The aim is to find the strain along [100] under uniaxial stress at which Ba2ZrTiO6 (P4/mmm) has a mean nearest-neighbour distance of 2.1632 Å, to within 0.0004 Å. Each trial setting is calculated with LDA using VASP. Runs are available at -1.2, 0, +1.2 and +2.4 % and at no other settings.

Starting at 0 %, we get a result of 2.1623 Å.

The value obtained so far is too low. Since stretching a crystal usually moves its atoms apart, the next run uses +1.2 %, which gives 2.1634 Å.

The result is close enough to the target of 2.1632 Å, and no further runs are needed.